Selecting from crystals of space group P-3m1 that contain molybdenum by Debye temperature

Among 11 crystals of space group P-3m1 that contain molybdenum, we look for one with a Debye temperature of 461.30 K, within 10.00 K. The Debye temperature is calculated with MACE-MPA-0 using MACE, for one candidate after another.

The following table shows the volume per atom of the candidates, as found in earlier calculations.

| candidate | volume per atom (Å³) |
|---|---|
| Ti3Al2Mo | 15.834 |
| WMoN2 | 9.955 |
| CrMoP2 | 13.543 |
| TiMo3N4 | 9.944 |
| HfW2MoN4 | 10.550 |
| HfMoP2 | 15.658 |
| CrMoC2 | 9.484 |
| WMo3N4 | 9.933 |
| CoMoP2 | 12.913 |
| CrW2MoN4 | 9.681 |
| FeMoP2 | 12.828 |

For crystals of space group P-3m1 that contain molybdenum, a larger volume per atom has mostly gone together with a lower Debye temperature in earlier results. We use this to decide which candidate to try.

We begin with FeMoP2. Its Debye temperature comes out as 544.51 K. This is too high, so a crystal with a larger volume per atom comes next: HfMoP2, with 15.658 Å³. It gives 462.48 K. This matches the target within the tolerance, so this crystal is the one we were looking for.